# Finding a crystal with a set density of states near the Fermi level among films with (100) faces that contain tungsten

The goal is a density of states near the Fermi level of 0.968 states/eV per atom, to within 0.020 states/eV per atom, among 13 films with (100) faces that contain tungsten. Candidates are calculated one after another with LDA in VASP.

Earlier calculations give the following mean nearest-neighbour distances for the candidates.

| candidate | crystal structure | film | mean nearest-neighbour distance (Å) |
|---|---|---|---|
| TaWMo(100) | Fmm2 | 7.9 Å | 2.594 |
| TaW5(100) | P2/m | 5.5 Å | 2.541 |
| W4P3C(100) | – | 11 Å, C at the surface | 2.322 |
| W4P3N(100) | – | 11 Å, N at the surface | 2.264 |
| TiWO4(100) | I-4m2 | 5.8 Å | 1.864 |
| WP(100) | Pnma | 5.7 Å | 2.418 |
| NbWO4(100) | Cmmm | 6.9 Å | 1.932 |
| NbW(100) | Cmmm | 9.6 Å | 2.678 |
| W3Mo2(100) | C2/m | 12.8 Å | 2.614 |
| WMoSi4(100) | C2/m | 11.7 Å | 2.537 |
| Al2W(100) | Cmmm | 3.7 Å | 2.596 |
| W4SbP3(100) | – | 11 Å, Sb at the surface | 2.493 |
| WMoN2(100) | Pnnm | 9.8 Å | 2.101 |

Guide for the choice: in earlier results for films with (100) faces that contain tungsten, the density of states near the Fermi level was mostly higher where the mean nearest-neighbour distance was larger. Starting with NbW(100), the density of states near the Fermi level comes out at 1.216 states/eV per atom. Above the target. Next is WP(100), whose mean nearest-neighbour distance is smaller at 2.418 Å, with a result of 0.549 states/eV per atom. Linear estimate: mean nearest-neighbour distance ≈ 2.581 Å. Closest remaining candidate: TaWMo(100), at 2.594 Å. Result: 0.954 states/eV per atom. This crystal matches the target value 0.968 states/eV per atom, so the search stops after three runs.